### Adjusting the pressure to set the lattice parameter c of Al3Co2CuW2 (Pmmm)

The question was at which pressure the lattice parameter c of Al3Co2CuW2 (Pmmm) would reach 7.5907 Å, within 0.0100 Å. Calculations with PET-MAD-S 1.6 in UPET 0.3.1 were used to answer it. Only the settings 0, 4, 8 and 12 GPa were open to calculation.

The value obtained in the first run, at 0 GPa, was 7.6192 Å. The current result was too high. As pressure usually shortens the lattice parameters, the setting was moved to 4 GPa, where the value came out at 7.5603 Å. Neither of the neighbouring settings 0 GPa and 4 GPa gave a result within the tolerance, although the target of 7.5907 Å lay between them. Of the two, 0 GPa was closer, with 7.6192 Å. By a straight line between the results, the target corresponded to about 1.9 GPa.